The aim is to find, among 9 crystals of space group P4/mmm that contain chlorine, one with a density of 2.572 g/cm³, to within 0.100 g/cm³. Candidates are calculated one after another with PBE, using the unnamed code.

Below, the candidates are listed with their known mean atomic masses.

\begin{tabular}{lr}
\hline
candidate & mean atomic mass (u) \\
\hline
Ca3Cl2 & 38.2 \\
GeCl3 & 44.7 \\
WTe3Cl2 & 106.3 \\
RbCl2 & 52.1 \\
CdCl & 73.9 \\
Cl & 35.5 \\
ZrHCl4 & 39.0 \\
Hf4Cl3 & 117.2 \\
SrBeCl4 & 39.7 \\
\hline
\end{tabular}

The choice is guided by a trend seen earlier for crystals of space group P4/mmm that contain chlorine. Those with a higher mean atomic mass mostly show a higher density.

The search begins with Cl, whose density is 1.909 g/cm³. The value falls short, so the next choice is GeCl3, with a higher mean atomic mass of 44.7 u. It comes out at 2.811 g/cm³. From the last two results, a straight line meets the target at a mean atomic mass of roughly 42.3 u. Among those left, SrBeCl4 is nearest with 39.7 u, and its result is 2.505 g/cm³. The calculation for SrBeCl4 gives 2.505 g/cm³, which meets the target. This took three runs.